# Tuning the mean nearest-neighbour distance of LiInO2 (I4_1/amd) by biaxial strain in the (001) plane

The goal is a mean nearest-neighbour distance of 2.14 Å for LiInO2 (I4_1/amd), within 0.01 Å. We vary the biaxial strain in the (001) plane and calculate with PET-MAD-S 1.6 in UPET. Calculations are available only at -3.6, -2.4, -1.2 and 0 %.

The first run, at 0 %, gives 2.17 Å. Because stretching a crystal usually moves its atoms apart, a result that is too high points to -1.2 %. That setting gives 2.14 Å. The tolerance is met, and the search ends here.